Searching crystals that contain aluminium for a given minimum direct gap

Target: a minimum direct gap of 2.80 eV, within 0.10 eV. Candidates: 15 crystals that contain aluminium. Each is calculated in turn with r2SCAN in the unnamed plane-wave code. Each candidate's volume per atom is already known from earlier calculations, as listed below.

<table>
<tr><th>candidate</th><th>structure</th><th>volume per atom (Å³)</th></tr>
<tr><td>Al2Ga3SbP4</td><td>R3m</td><td>21.9</td></tr>
<tr><td>Al2Ga3N5</td><td>Imm2</td><td>11.0</td></tr>
<tr><td>ScAlAsN</td><td>P3m1</td><td>18.0</td></tr>
<tr><td>CaAl4As4Se</td><td>R3m</td><td>24.8</td></tr>
<tr><td>Al4GaIn7N12</td><td>P3m1</td><td>13.4</td></tr>
<tr><td>Al2In3SbAs4</td><td>Cm</td><td>27.4</td></tr>
<tr><td>ScAlO3</td><td>R32</td><td>10.1</td></tr>
<tr><td>SrHfAl2O6</td><td>P4/mmm</td><td>10.0</td></tr>
<tr><td>AlGaIn2N4</td><td>P3m1</td><td>13.2</td></tr>
<tr><td>Al2Ga3As5</td><td>Imm2</td><td>22.8</td></tr>
<tr><td>Al4Sb3As</td><td>Amm2</td><td>27.7</td></tr>
<tr><td>NaMgAlSe3</td><td>C2/c</td><td>24.5</td></tr>
<tr><td>AlGa3As2P2</td><td>R3m</td><td>21.5</td></tr>
<tr><td>Al3In2BN6</td><td>P3m1</td><td>11.3</td></tr>
<tr><td>Ga3AlN4</td><td>P3m1</td><td>11.1</td></tr>
</table>

For crystals that contain aluminium, earlier results link a larger volume per atom to a smaller minimum direct gap in most cases, which helps pick the next candidate.

For ScAlO3, the first candidate, the minimum direct gap comes out as 5.09 eV. Too high. Next comes Al2Ga3As5, with a larger volume per atom of 22.8 Å³. Result: 1.55 eV. By a straight line through the two latest results, the target lies near a volume per atom of 18.3 Å³. ScAlAsN, at 18.0 Å³, is nearest and gives 2.10 eV. A linear estimate from the last two results gives a volume per atom of about 11.9 Å³. The closest remaining candidate is Al3In2BN6, with 11.3 Å³. It gives 0.59 eV. Al3In2BN6 breaks the rule of thumb by moving away from the target. The volume per atom is not the only factor. The search continues from here. Since the value is too low, Al2Ga3N5 is tried next for its smaller volume per atom of 11.0 Å³. It gives 2.96 eV. Above the target. Ga3AlN4 has a larger volume per atom, 11.1 Å³, and gives 2.80 eV. A match. Search finished after six runs.